Which biaxial strain in the (0001) plane gives Sc6InN7 (R-3m) the volume per atom I wanted

I searched for the biaxial strain in the (0001) plane at which the volume per atom of Sc6InN7 (R-3m) comes to 11.829 Å³, with a tolerance of 0.030 Å³, running SevenNet-0 in SevenNet. My runs are limited to -2, -1, 0, +1 and +2 %, with nothing in between.

My first run was at 0 %, which gives 11.663 Å³. The current value is too low. I went to +1 % because stretching a crystal usually gives it more volume, and that run returned 11.816 Å³. This is close enough to 11.829 Å³, so no further runs were needed.